The question addressed here is which of 9 crystals that contain platinum has a Fermi velocity of 3.167 ×10⁵ m/s, within 0.200 ×10⁵ m/s. The Fermi velocity is calculated with PBEsol in VASP 6.6.1 for one candidate at a time. As a starting point, the table below collects the volume per atom of each candidate, as obtained in earlier calculations.

| candidate | structure | volume per atom (Å³) |
|---|---|---|
| LiTiPt2 | Heusler | 14.04 |
| CuPt2Pb | Heusler | 16.30 |
| Ga2CuPt | P4/mmm | 14.10 |
| TaPt | P4/nmm | 16.43 |
| FeCoNiPt | P4mm | 12.08 |
| NiPtRu2 | C2/m | 13.10 |
| PtRh | P4/nmm | 14.26 |
| MnPtAs | half-Heusler | 17.32 |
| PtIrWMo | Pmm2 | 14.78 |

For crystals that contain platinum, earlier results indicate that a larger volume per atom mostly comes with a higher Fermi velocity. This relation is used to direct the search.

The search opens with MnPtAs, for which the Fermi velocity comes to 6.365 ×10⁵ m/s. Because the value exceeds the target, Ga2CuPt is tried next, since its volume per atom of 14.10 Å³ is smaller. It returns 7.826 ×10⁵ m/s. With Ga2CuPt, the result moves away from the target rather than towards it, indicating that the volume per atom is not the whole story. The search continues with the remaining candidates. With the value too high, the next choice is FeCoNiPt, which has a smaller volume per atom of 12.08 Å³ and gives 2.250 ×10⁵ m/s. The result lies below the target, so the next candidate should have a larger volume per atom. This is NiPtRu2, whose volume per atom is 13.10 Å³, and it yields 3.046 ×10⁵ m/s. This is accordingly the crystal that the search set out to find.